In this exercise, the thickness of a film with (10-10) faces is varied until the electron affinity of AlN (P6_3/mmc) equals 2.84 eV within 0.02 eV. The values are calculated with PBE using GPAW. Calculations are available only at the following settings: 5.7, 8.6, 11.5 and 14.3 Å.

We begin at 11.5 Å, which yields 2.90 eV.

The result lies above the target. To learn in which direction to move, we make a second run at 14.3 Å and obtain 2.85 eV. The result therefore meets the target within the tolerance. In total, two runs were needed.